The goal is a mean nearest-neighbour distance of 2.62 Å for Rh (fcc), within 0.01 Å. We vary the shear strain between [110] and [001] and calculate each setting with MEAM in LAMMPS 22 Jul 2025. The workflow accepts only 0, +2.25, +4.5 and +6.75 % as settings, so the answer has to come from this list.

Our first run uses 0 % and returns 2.69 Å. Our first run sits at an extreme setting, and its value comes out too high. Only settings on one side remain, so we try +2.25 % next, which gives 2.67 Å.

The linear estimate from the last two runs points to about +7.9 %, so we run the nearest setting, +6.75 %, and get 2.62 Å. This meets the target of 2.62 Å within the tolerance, which ends the search after three runs.

For reference, the next table shows each run from this page in the order in which it was made.

<table>
<tr><th>strain (%)</th><th>mean nearest-neighbour distance (Å)</th></tr>
<tr><td>0</td><td>2.69</td></tr>
<tr><td>2.25</td><td>2.67</td></tr>
<tr><td>6.75</td><td>2.62</td></tr>
</table>